The question addressed here is which strain along [111] under uniaxial stress gives WMo (CsCl type) a mean nearest-neighbour distance of 2.6845 Å, to within 0.0060 Å. Runs are carried out with PBEsol in VASP. The set of permitted settings is limited to -4.5, -3, -1.5 and 0 %, and any run must use one of these.

Starting at 0 % yields 2.7226 Å. The value so far is too high. Since stretching a crystal usually moves its atoms apart, the next setting lies on the side this indicates, and -3 % gives 2.6409 Å.

The last two points, joined by a straight line, meet the target at around -1.4 %. Taking the nearest available setting, -1.5 %, the result is 2.6817 Å. The target is reached to within tolerance, and the search ends.